This experiment determines, with PET-OMat-S in UPET 0.3.1, the share of In replaced by Al at which InN (zinc blende) has a Young's modulus within 8 GPa of 140 GPa. Only the settings 0, 25, 50, 75 and 100 % are available for the calculations.

Run 1, at 25 %, gives 179 GPa.

The value exceeds the target, and one run does not show which way to go, so 75 % is tried next. It gives 254 GPa.

This moved away from the target. Going to the other side, at 0 %, gives 144 GPa.

This is within the tolerance, and the search ends.